We seek the biaxial strain in the (001) plane at which MnCoNi3Pd3 (P-4m2) has a mean nearest-neighbour distance of 2.573 Å, to within 0.001 Å. The mean nearest-neighbour distance is calculated with PBEsol using VASP. Consider only -0.5, 0, +0.5 and +1 %, since runs at any other setting are not possible here.

The run at 0 % returns 2.577 Å. The current result is too high. It is known that stretching a crystal usually moves its atoms apart. The search therefore moves to −0.5 %, which gives 2.571 Å. The target 2.573 Å is bracketed by the adjacent settings −0.5 % and 0 %, but no setting gives a result within the tolerance. Of the two, −0.5 % is closer, at 2.571 Å. A linear estimate places the target at about −0.33 %.